### Tuning the minimum direct gap of MgZn2CdS4 (P3m1) by thickness of a film with (11-20) faces

Search over thickness of a film with (11-20) faces for MgZn2CdS4 (P3m1). Goal: minimum direct gap = 2.508 eV within 0.030 eV. Runs: PBEsol, Quantum ESPRESSO. Runs are available only at 3.9, 5.9, 7.8 and 9.8 Å.

The first calculation, at 9.8 Å, gives 2.377 eV. Result of the first run is below the target. That run already sat at the limit of the range, so the search can only move one way. 5.9 Å gives 2.617 eV.

Bracketed by 5.9 Å and 9.8 Å. Run at 7.8 Å, in between: 2.511 eV. The result is close enough to 2.508 eV. Search ends.